At which pressure does the lattice parameter a of Al2B4PN5 (Cm) reach 14.528 Å, within 0.001 Å? This is answered here by calculations with r2SCAN+rVV10 in the unnamed plane-wave code. For reference, the available settings are 0, 0.5, 1 and 1.5 GPa, and no others.

We begin at 0 GPa, which gives 14.535 Å. The value so far is too high. Since pressure usually shortens the lattice parameters, the next run moves to 1 GPa, which gives 14.521 Å. A linear estimate based on the two most recent runs points to about 0.50 GPa. Running at the nearest setting, 0.5 GPa, gives 14.528 Å. The value is now close enough to 14.528 Å, and the search ends after three runs.